Task: find which of 14 crystals of three elements has an elastic constant C11 of 60.50 GPa, within 10.00 GPa. The elastic constant C11 is calculated for one candidate at a time with PBE in the unnamed plane-wave code. The mean nearest-neighbour distance of every candidate is known from earlier calculations and is listed below.

| candidate | mean nearest-neighbour distance (Å) |
|---|---|
| TaSiC2 (P6_3mc) | 1.970 |
| Fe2CoPd (P4/mmm) | 2.518 |
| Sc3InN4 (I4/mmm) | 2.249 |
| Zr3Sn3N8 (P-6) | 2.059 |
| ZnCdO2 (P-4m2) | 2.064 |
| MgAuSn (half-Heusler) | 2.820 |
| Mg2ZnAg (Heusler) | 2.875 |
| In2SbAs (R3m) | 2.742 |
| WMo3N4 (P-6m2) | 2.159 |
| GaAlSb2 (R3m) | 2.692 |
| Ga3InN4 (P3m1) | 1.985 |
| YIn2N3 (P-3m1) | 2.386 |
| TiNiO3 (R-3) | 1.915 |
| MgZn3O4 (R-3m) | 2.149 |

Within crystals of three elements, candidates with a larger mean nearest-neighbour distance have mostly shown a lower elastic constant C11 in earlier results, which directs the selection.

The first candidate is TiNiO3, with an elastic constant C11 of 312.35 GPa.

Since the value is too high, the next candidate is Fe2CoPd, whose mean nearest-neighbour distance is larger (2.518 Å). Result: 274.91 GPa.

Next, with a larger mean nearest-neighbour distance: Mg2ZnAg (2.875 Å), giving 66.48 GPa.

This crystal is the match, found after three runs.